### Choosing the strain along [001] under uniaxial stress that gives SnO2 (rutile) a target density

Let us find the strain along [001] under uniaxial stress at which SnO2 (rutile) reaches a density of 6.574 g/cm³, to within 0.005 g/cm³. We try settings one at a time, calculating each with VASP at the PBE level. The available settings are limited to -3, -1.5, 0, +1.5 and +3 %.

As a starting point we take 0 %, which gives 6.627 g/cm³.

The current value is too high, and stretching a crystal usually lowers its density. Both together point to +1.5 % as the next setting. Running it gives 6.601 g/cm³.

The last two runs define a straight line that meets the target at around +3.1 %. At +3 %, the closest setting, we get 6.576 g/cm³.

That is close enough to the target of 6.574 g/cm³, and we can stop.